Determination of the pressure at which TiCo (CsCl type) attains a prescribed Fermi velocity

It is asked at which pressure the Fermi velocity of TiCo (CsCl type) reaches 3.348 ×10⁵ m/s, within 0.007 ×10⁵ m/s. The question is answered by calculations with PBEsol in SIESTA. The settings open to calculation are restricted to 0, 4, 8 and 12 GPa.

The search is begun at 0 GPa, where 3.299 ×10⁵ m/s is obtained. The first run was made at the outermost setting available, and the value it gave lies below the target. Only settings on one side therefore remain, and the next run is made at 4 GPa, which gives 3.346 ×10⁵ m/s. Since this falls within the tolerance, the search is complete, two runs having been made.